The question is which biaxial strain in the (0001) plane brings the strain normal to the plane of Ga4Se3S (P3m1) to -0.6 %, within 0.1 %. Calculations with PBE+D3(BJ) in GPAW 26.7.0 answer it. Runs are possible only at -2, -1, +1 and +2 %.

First setting: -1 %. Result: 0.6 %. The value so far is too high. It is known that a crystal that is stretched in a plane usually gets thinner across it. This points to +1 %. The run there gave -0.6 %. The result lies within the tolerance. No further runs are needed.